Search over thickness of a film with (0001) faces for a target mean nearest-neighbour distance in In2O3 (R-3c)

This search aimed to find the thickness of a film with (0001) faces that brings the mean nearest-neighbour distance of In2O3 (R-3c) to 2.1236 Å, within 0.0010 Å. All runs used PBE in CP2K 2026.2. The possible settings were 7.3, 9.7, 12.1 and 14.6 Å, and runs were restricted to these.

At 9.7 Å, the first calculation gave 2.1157 Å.

The value was below the target. Since the direction was not yet known, we tried 12.1 Å next and got 2.1240 Å. That result met the target of 2.1236 Å, and no further runs were made.